## Locating the strain along [0001] under uniaxial stress at which HfTaNbC3 (P3m1) reaches a target density

At which strain along [0001] under uniaxial stress does the density of HfTaNbC3 (P3m1) reach 11.993 g/cm³, within 0.009 g/cm³? This is answered with rev-vdW-DF2 calculations in CP2K 2026.2. Runs are available only at -3, -2, -1 and 0 %.

The search begins at -1 %, with a result of 11.869 g/cm³.

Stretching a crystal usually lowers its density. With the value too low, the next run uses -3 % and gives 11.987 g/cm³. This meets the target of 11.993 g/cm³ within tolerance, so no further runs are needed.